We determine the biaxial strain in the (001) plane for which the density of Sr2VO4 (I4/mmm) comes to 5.09 g/cm³, within 0.01 g/cm³, by a sequence of calculations with CHGNet 0.3.0 in the chgnet package. At settings other than -1.5, -0.75, 0, +0.75 and +1.5 %, no runs could be done.

Starting at 0 %, one obtains 5.03 g/cm³.
The current result is too low, and stretching a crystal usually lowers its density. This fixes the side on which the next setting is chosen. At −1.5 % the calculation gives 5.09 g/cm³.
The deviation from the target is now within the tolerance, and the search is concluded.